Adjusting the share of Pt replaced by Pd to give Pt4Si3Ge (Pm) a chosen volume per atom

The question here is at which share of Pt replaced by Pd the volume per atom of Pt4Si3Ge (Pm) reaches 15.65 Å³, within 0.01 Å³. Calculations with PET-OMat-S in UPET answer it. One thing to be aware of is that the setting cannot be varied freely. Runs are possible at 0, 25, 50, 75 and 100 % and at no other values.

At 0 %, the starting point, the result is 15.70 Å³. Starting at an extreme setting has a useful consequence here: the value was too high, so every remaining candidate lies on the same side. The next run used 25 % and returned 15.65 Å³. Since this is within the tolerance, the search is finished, with two runs in total.